This record asks which of 12 crystals that contain niobium has a maximum zone-centre phonon frequency without LO shift of 750.02 cm⁻¹, to within 20.00 cm⁻¹. The maximum zone-centre phonon frequency without LO shift is calculated for one candidate at a time with PET-OMAD-S in UPET.

Values of volume per atom from earlier calculations are listed for every candidate below.

```
candidate    structure  volume per atom (Å³)
NbIrW2O8          Cmmm                11.155
TaNbSi2           Amm2                15.670
TiNbC2          P4/mmm                10.490
Ti3NbSi4          Pmmm                14.545
TiTaNb2C2         P3m1                13.510
TaNbRuW          F-43m                15.867
Zr3Nb2Al3     P6_3/mcm                18.800
NbW3CN3             Cm                12.201
TaNbN2              Pc                10.671
Hf3Ta2Nb2N7        R3m                10.840
TaNbC2             P-6                11.986
Nb2SiC          Pmc2_1                13.756
```

Among crystals that contain niobium, a larger volume per atom has mostly gone with a lower maximum zone-centre phonon frequency without LO shift in earlier results. The search used this as a guide.

1. Starting with NbIrW2O8, the calculated maximum zone-centre phonon frequency without LO shift is 851.64 cm⁻¹.
2. Too high. Moving to a larger volume per atom, the search takes NbW3CN3, at 12.201 Å³, which returns 738.67 cm⁻¹.

That matches 750.02 cm⁻¹ closely enough, so the search stops after two runs.